# The pressure at which NbWSi3Ge (Cm) reaches a target lattice parameter b

The question here is which pressure sets the lattice parameter b of NbWSi3Ge (Cm) to 3.2503 Å, within 0.0020 Å, and we answer it with r2SCAN calculations in GPAW. Calculations are possible at 0, 2, 4 and 8 GPa and at no intermediate or further settings.

At 0 GPa, the first run yields 3.2726 Å. The value so far is too high. Since pressure usually shortens the lattice parameters, the next run moves to 2 GPa, which gives 3.2609 Å. Drawing a straight line through the last two results, we expect the target at about 3.8 GPa. The nearest setting, 4 GPa, yields 3.2497 Å. The result meets the target within the tolerance, and the search stops after three runs.